## Tuning the lattice parameter c of Cu2HgSnTe4 (Fmm2) by share of Cu replaced by Ag

For Cu2HgSnTe4 (Fmm2), the share of Cu replaced by Ag is varied until the lattice parameter c comes to 12.4592 Å within 0.0400 Å. Method: PBEsol, program: GPAW 26.7.0. Only the settings 0, 25, 50, 75 and 100 % are available for calculation.

Run 1, at 75 %: 12.5360 Å. Too high, but one run does not show which way to go. At 100 %, 12.7100 Å is obtained. Wrong direction. A run on the other side, at 50 %, gives 12.3520 Å. The search ends without a match. 50 % and 75 % are adjacent settings whose results bracket the target of 12.4592 Å, yet both fall outside the tolerance. 75 % comes closest, at 12.5360 Å. Linear interpolation between them gives about 65 % for the target.